The task is to find the strain along [1-100] under uniaxial stress that brings the volume per atom of MoP (P6_3/mmc) to 14.419 Å³, within 0.020 Å³. Each run uses PBE in the unnamed code. Runs are possible at -3, -1.5, 0, +1.5 and +3 % only.

Starting at +1.5 %, the calculation gives 14.653 Å³. The value so far is too high. Since stretching a crystal usually gives it more volume, the search moves to 0 %, which gives 14.540 Å³.

The last two runs, joined by a straight line, point to about -1.6 %. The search takes -1.5 %, the nearest available, and obtains 14.431 Å³. The value falls within the tolerance of the target, which ends the search.